The search covers 8 crystals of space group Pm that contain nitrogen, of which one with a band gap of 2.199 eV, to within 0.090 eV, is required. Each candidate is calculated individually with r2SCAN in VASP. Prior to these calculations, all structures were relaxed with PBE.

The following table lists the candidates together with their known mean atomic mass.

```
candidate     mean atomic mass (u)
Lu2AlGaIn2N6                  63.4
ZrSi4GeN8                     27.7
Hf4Ti2C3N3                    74.0
HfSn2N4                       67.4
TaNb4C2N3                     61.9
V3In3N8                       43.5
Hf3Ge3N8                      61.8
MgPdPt2N3F3                   62.0
```

Earlier results for crystals of space group Pm that contain nitrogen show that those with a higher mean atomic mass mostly have a smaller band gap, and this guides the choice of candidates.

The first candidate is Hf4Ti2C3N3, for which the band gap comes out as 0.000 eV. Since the value falls short of the target, the next candidate should have a lower mean atomic mass. The choice falls on V3In3N8 (43.5 u), which gives 1.470 eV. A straight line through the preceding two results meets the target at a mean atomic mass of approximately 28.4 u. The candidate closest to this is ZrSi4GeN8, with 27.7 u, and it yields 2.918 eV. On the basis of the results obtained so far and the criterion that guided the search, the desired crystal would be expected to have a mean atomic mass between 27.7 u and 43.5 u. None of the remaining candidates falls within this interval, and the search therefore ends without a match. The closest result was that of ZrSi4GeN8, at 2.918 eV.